Which of 14 crystals that contain cadmium has a band gap of 0.849 eV, within 0.070 eV? We calculate the band gap one candidate at a time with LDA in VASP. Before these calculations, all structures were relaxed with r2SCAN.

Below is the mean atomic mass for all candidates, known before the search starts.

| candidate | mean atomic mass (u) |
|---|---|
| Cd2SeS (R-3m) | 83.96 |
| Cd6TeS5 (Cm) | 80.20 |
| Al2Cd3SnO8 (Cm) | 45.56 |
| CdS (zinc blende) | 72.23 |
| CdSn2O3 (C2/m) | 66.30 |
| BeCdSeS (Pmm2) | 58.11 |
| CsCdBr2Cl (P4/mmm) | 88.12 |
| Cs2Cd2Br5Cl (I4/mmm) | 92.56 |
| Zn2CdSe3 (P3m1) | 80.01 |
| CdZnS2 (P-4m2) | 60.48 |
| CdGeAs2 (I-42d) | 83.72 |
| Mg2Zn2CdS5 (Imm2) | 45.21 |
| CdSn2Pb3S6 (Cmmm) | 96.98 |
| Sr2CdSe2F2 (P-4m2) | 69.08 |

In earlier results for crystals that contain cadmium, the ones whose mean atomic mass is higher mostly have a band gap that is smaller, so the mean atomic mass is a useful guide here. The search begins with Cd6TeS5. Its band gap is 0.241 eV. That is too low, so a crystal with a lower mean atomic mass is next: CdSn2O3, whose mean atomic mass is 66.30 u. It gives 1.022 eV. A straight line through the last two results puts the target at a mean atomic mass of about 69.38 u. Of the candidates left, Sr2CdSe2F2 comes nearest (69.08 u), and it gives 1.680 eV. This time the rule of thumb did not hold: Sr2CdSe2F2 took us further from the target. So the mean atomic mass is not all that matters here. The search goes on. Being too high, this points towards a higher mean atomic mass. The candidate Zn2CdSe3, with a mean atomic mass of 80.01 u, gives 0.556 eV. Following a straight line through the two latest results, we aim for a mean atomic mass of about 77.16 u. That points to CdS (72.23 u), which gives 0.835 eV. With that, the crystal we were after is found, after five runs.